Finding the share of I replaced by F that gives NaI (rock salt) the wanted density

Calculations with VASP at the PBEsol level are employed to determine the share of I replaced by F at which the density of NaI (rock salt) equals 3.47 g/cm³ within 0.05 g/cm³. In practice this question can only be addressed at 0, 25, 50, 75 and 100 %, since these are the only settings at which runs are possible.

The opening run is made at 75 % and returns 2.89 g/cm³. Being too low, the value calls for a second run to find the direction, and at 100 % this yields 2.81 g/cm³. Since the last step led away from the target, the calculation is placed on the other side at 50 % and returns 3.15 g/cm³. Linear estimation from the two most recent results places the target near 3 %. The closest setting on offer is 0 %, where the result is 3.78 g/cm³. Drawing a straight line through the last two points suggests roughly 25 %, so the run is made at the nearest setting, 25 %, which yields 3.46 g/cm³. The result is therefore close enough to the target, and the search concluded after five runs.